## Search over strain along the line at right angles to a shortest lattice vector under uniaxial stress for a wanted electron affinity in WS2 (single layer)

For WS2 (single layer), find the strain along the line at right angles to a shortest lattice vector under uniaxial stress that gives an electron affinity of 3.879 eV, within 0.007 eV. Method PBEsol, program GPAW. The settings are limited to 0, +0.5, +1 and +2 %.

The first setting, 0 %, gives 3.800 eV.

Too low at the first run, which used the outermost setting. The next run therefore uses +0.5 % and gives 3.837 eV.

The last two points, joined by a straight line, give about +1.07 %. Closest available is +1 %, giving 3.874 eV.

This lies within tolerance. No further runs are needed.